Workflow record: minimum direct gap of Al3AsP2 (P3m1) controlled by biaxial strain in the (10-10) plane

For Al3AsP2 (P3m1), the biaxial strain in the (10-10) plane was sought at which the minimum direct gap equalled 2.177 eV to within 0.020 eV. The runs used WC in GPAW 26.7.0. All structures used here had been relaxed beforehand with PBEsol. Calculations could be carried out only at 0, +0.75, +1.5 and +2.25 %.

At 0 %, the first run gave 2.374 eV.

A value that was too high came from the first run, which had used the setting at the end of the range. The search therefore continued with +0.75 % on the only side left, and this run gave 2.310 eV.

A straight line through the last two runs reached the target at about +2.31 %. The nearest setting available was +2.25 %, which gave 2.020 eV.

A linear estimate from the last two runs put the target at about +1.44 %, so the next run was made at the nearest available setting, +1.5 %. It gave 2.178 eV.

The tolerance was met at this point, and the search ended.

The table below lists every run described above, in the order in which it was carried out.

| strain (%) | minimum direct gap (eV) |
|---|---|
| 0 | 2.374 |
| 0.75 | 2.310 |
| 2.25 | 2.020 |
| 1.5 | 2.178 |